Biaxial strain in the (110) plane needed for a target band gap of K3Ta2NbO9 (P4/mmm)

Which biaxial strain in the (110) plane brings the band gap of K3Ta2NbO9 (P4/mmm) to 1.557 eV, within 0.005 eV? Calculations with AM05, done in VASP 6.6.1, settle this. The structures used here come from a relaxation with PBEsol. That step came first. The choice of setting is limited to -1, 0, +1 and +2 %.

The first run, at 0 %, gives 1.588 eV.

The value so far is too high. A second run follows at +1 %, to see which way to go. Result: 1.557 eV. This is close enough. The search stops.